Screening crystals of space group P3m1 that contain arsenic by minimum direct gap

The minimum direct gap should be 0.301 eV, within 0.040 eV. Candidates: 8 crystals of space group P3m1 that contain arsenic, calculated in turn with rSCAN in VASP 6.6.1.

Earlier calculations give the volume per atom of each candidate:

```
candidate,volume per atom (Å³)
In3As2P,27.5
Al3As2P,22.0
Ga2InAs3,24.7
AlInSbAs,28.9
Ga3AsN4,12.5
AlGaSbAs,26.1
Ga3As2P,21.9
Al3SbAs2,25.0
```

For crystals of space group P3m1 that contain arsenic, earlier results link volume per atom and minimum direct gap: where the volume per atom is larger, the minimum direct gap is mostly smaller. This sets the order of the search.

Ga3As2P is calculated first and gives 1.248 eV. Too high, so a crystal with a larger volume per atom is next: In3As2P (volume per atom 27.5 Å³). It gives 0.300 eV. This crystal is the one that was looked for, and the search ends.